### Target minimum optical phonon frequency of Pt2Si (I4/mmm) and the corresponding pressure

For Pt2Si (I4/mmm), the pressure that brings the minimum optical phonon frequency to 147 cm⁻¹ within 1 cm⁻¹ was sought through calculations with PBEsol in the unnamed plane-wave code. Calculations can be performed only at the following settings: 0, 1.5, 3 and 6 GPa.

The first run, at 0 GPa, gave 137 cm⁻¹. With the first run placed at the end of the range and its value found to be too low, the settings on one side were excluded. The calculation at 3 GPa followed and gave 142 cm⁻¹. According to a straight line through the two latest results, the target lies at about 6.0 GPa. At 6 GPa, the nearest possible setting, 147 cm⁻¹ was obtained. This lies within the tolerance, and the search was ended after three runs.